Which of 9 crystals that contain boron has a minimum direct gap of 3.656 eV, within 0.300 eV? Candidates are calculated one after another with G0W0@LDA, run in ABINIT. Structures were relaxed beforehand with PBEsol, not with the method used here. Known in advance for all candidates is the mean atomic mass, given in the following table.

```
candidate	structure	mean atomic mass (u)
BAs	zinc blende	42.9
B3SbAsP	P3m1	43.3
BP	zinc blende	20.9
BN	zinc blende	12.4
BAs	wurtzite	42.9
B2SbAs	P-4m2	54.6
BP	wurtzite	20.9
GaBP2	P3m1	35.6
BN	wurtzite	12.4
```

The choice was guided by earlier results for crystals that contain boron: where the mean atomic mass is higher, the minimum direct gap is mostly smaller.

First candidate: GaBP2. Result: 1.805 eV. Too low. Next comes BP (wurtzite), whose mean atomic mass is lower (20.9 u). Result: 3.625 eV. The target of 3.656 eV is met by this crystal. The search is complete after two runs.